Out of 11 crystals of two elements, the search looks for one with an elastic constant C44 of 37 GPa ± 3 GPa. Each candidate is calculated in turn with r2SCAN in VASP. Values of volume per atom from earlier calculations are available for all candidates and are shown here.

| candidate | structure | volume per atom (Å³) |
|---|---|---|
| TaCo | CsCl type | 14.50 |
| MnS | rock salt | 17.80 |
| Nb3Pt | Pm-3n | 17.25 |
| CaO | rock salt | 13.88 |
| NiO | rock salt | 9.19 |
| SnSe | P4_2/mmc | 30.23 |
| Zr3Pd5 | P4/mmm | 17.59 |
| ZrS2 | Fd-3m | 23.83 |
| TiPd3 | Cu3Au type | 14.79 |
| AlAs | zinc blende | 22.86 |
| Si7C | P-43m | 17.27 |

In earlier results for crystals of two elements, the elastic constant C44 was mostly lower when the volume per atom was larger. This tendency is used to select among the candidates. For AlAs, the first crystal calculated, the elastic constant C44 is 59 GPa. To bring the result down, a crystal with a larger volume per atom is chosen, namely ZrS2 at 23.83 Å³, and it yields 38 GPa. The search therefore ends with this crystal, having required two runs in total.